The aim of this part of the work was to locate the share of Zr replaced by Ti for which the density of Zr2HfCN2 (I4mm) equals 8.79 g/cm³ within a tolerance of 0.04 g/cm³. The calculations were carried out with PBE in VASP 6.6.1. Since runs are possible only at 0, 25, 50, 75 and 100 %, the answer is restricted to these values.

The first calculation, at 100 %, gives 8.19 g/cm³. The opening run used an extreme setting and fell short of the target. This left settings on only one side to test, so 50 % was tried next and yielded 8.61 g/cm³. A straight line through the last two results reaches the target at about 29 %. The nearest available setting is 25 %, which gives 8.80 g/cm³. This value lies within the tolerance, so the search was complete after three runs.